# Tuning the minimum direct gap of ZrO2 (P2_1/c) by strain along [100] under uniaxial stress

ZrO2 (P2_1/c), minimum direct gap. Want 4.169 eV, within 0.003 eV. Will scan strain along [100] under uniaxial stress. r2SCAN calculations in the unnamed plane-wave code. Settings are limited to -2.4, -1.2, 0, +1.2 and +2.4 %. Other values cannot be run.

Started at 0 %. Result: 4.197 eV. Over the target. A second setting is needed, +1.2 %. Result is 4.179 eV.

From a straight line through the last two results: about +1.9 %. Nearest setting, +2.4 %, gives 4.163 eV. Target 4.169 eV sits between +1.2 % and +2.4 %. No available setting in between. Neither result is within the tolerance. Closest: +2.4 %, 4.163 eV. Straight-line estimate for the target: about +2.0 %.

The runs above, listed in order:

```
strain (%)  minimum direct gap (eV)
0                             4.197
1.2                           4.179
2.4                           4.163
```